**A search through point defects in crystals that contain nitrogen for a given change in volume per atom**

Which of 12 point defects in crystals that contain nitrogen has a change in volume per atom of 12.244 %, within 0.200 %? To find out, the change in volume per atom is calculated with PET-MAD-S 1.6 in UPET 0.3.1, one candidate at a time. What earlier calculations tell us about the distance to the site's neighbours of the candidates is summarised in this table.

<table>
<tr><th>candidate</th><th>crystal structure</th><th>defect</th><th>mean distance to neighbours (Å)</th></tr>
<tr><td>ZrTiTa2N4</td><td>Pmm2</td><td>Nb-doped, −1% biaxial strain in the (001) plane, cell of 32 atoms</td><td>2.19</td></tr>
<tr><td>HfTiCN</td><td>R3m</td><td>S-doped, cell of 28 atoms</td><td>2.42</td></tr>
<tr><td>Ga6AsP2N3</td><td>P31m</td><td>5.56% Zn</td><td>2.22</td></tr>
<tr><td>ZrHfNbN3</td><td>Imm2</td><td>Ta-doped, cell of 30 atoms</td><td>2.25</td></tr>
<tr><td>Sc5AlN6</td><td>P2/m</td><td>Ti-doped, cell of 24 atoms</td><td>2.16</td></tr>
<tr><td>NbMoCN</td><td>P3m1</td><td>25% O</td><td>2.26</td></tr>
<tr><td>TaN</td><td>WC type</td><td>S-doped, cell of 36 atoms</td><td>2.35</td></tr>
<tr><td>Sc2GaN3</td><td>Cmc2_1</td><td>Mg-doped, cell of 36 atoms</td><td>2.21</td></tr>
<tr><td>TiTaWN3</td><td>P3m1</td><td>O-doped, cell of 24 atoms</td><td>2.23</td></tr>
<tr><td>Zr4HfTiN6</td><td>Cm</td><td>16.7% Se</td><td>2.57</td></tr>
<tr><td>ZrWN2</td><td>P-6m2</td><td>25% Sn</td><td>2.10</td></tr>
<tr><td>WMoN2</td><td>P3m1</td><td>F-doped, cell of 32 atoms</td><td>2.38</td></tr>
</table>

Past results for point defects in crystals that contain nitrogen suggest that a larger distance to the site's neighbours mostly comes with a larger change in volume per atom. The search leans on that tendency when picking candidates.

For NbMoCN with 25% O, the first crystal tried, the result is 0.586 %. Being too low, the result points towards a larger distance to the site's neighbours, so Zr4HfTiN6 with 16.7% Se is tried next. Its distance to the site's neighbours is 2.57 Å, and it yields 12.113 %. This result is close enough to the target of 12.244 %, which makes this crystal the one sought.